At which biaxial strain in the (10-10) plane does the density of Hg6Te3SeS2 (P31m) come to 8.29 g/cm³, within 0.01 g/cm³? PET-OMAD-S+D3(BJ) calculations in UPET were used to find out. The calculations could be set up at -2.25, -1.5, -0.75 and 0 % and at no other settings.

The starting point was 0 %. The result was 8.15 g/cm³. Because stretching a crystal usually lowers its density, and because the value so far was too low, the search continued with −1.5 %. This run gave 8.24 g/cm³. By linear estimate from the two latest runs, the target lay near −2.33 %. The next run used −2.25 % and gave 8.29 g/cm³. This satisfied the target value, 8.29 g/cm³, within the tolerance. The search was stopped after three runs.

The runs described above are listed below in the order in which they were carried out.

| strain (%) | density (g/cm³) |
|---|---|
| 0 | 8.15 |
| −1.5 | 8.24 |
| −2.25 | 8.29 |